Which biaxial strain in the (001) plane gives Zn2SiGeN4 (Pc) an in-plane stress of 7.42 GPa, within 0.80 GPa? Each run is a PBEsol calculation in VASP 6.6.1. The available settings are -2, -1, +1 and +2 %, and no runs can be made at other values.

Starting at -1 %, the result is -3.88 GPa.

So far the result is too low. Because more stretching needs more tensile stress, the search moves to +2 %. The result there is 7.49 GPa. That is near enough to 7.42 GPa, so the search ends after two runs.